This search looks for a crystal among 11 crystals with the cubic perovskite structure whose formation energy comes to -3.5233 eV/atom, to within 0.1000 eV/atom. Each is calculated in turn with r2SCAN in GPAW 26.7.0.

Earlier calculations supply mean nearest-neighbour distance for all candidates, listed below.

| candidate | mean nearest-neighbour distance (Å) |
|---|---|
| TlHgBr3 | 2.9980 |
| CsTlCl3 | 2.9780 |
| YAlO3 | 1.9964 |
| TiClF3 | 2.1510 |
| SrZrO3 | 2.2422 |
| TlPbI3 | 3.4002 |
| RbHgBr3 | 3.0227 |
| SrGeSe3 | 2.7395 |
| BaTiO3 | 2.1686 |
| CsHgBr3 | 3.0391 |
| KHgBr3 | 3.0137 |

The choice follows a trend seen before in crystals with the cubic perovskite structure. A larger mean nearest-neighbour distance there mostly means a higher formation energy.

Starting point SrGeSe3, result -0.7793 eV/atom. Result too high. Next candidate YAlO3, mean nearest-neighbour distance 1.9964 Å, smaller than before. Result -3.4989 eV/atom. This crystal meets the target within tolerance. The search stops here.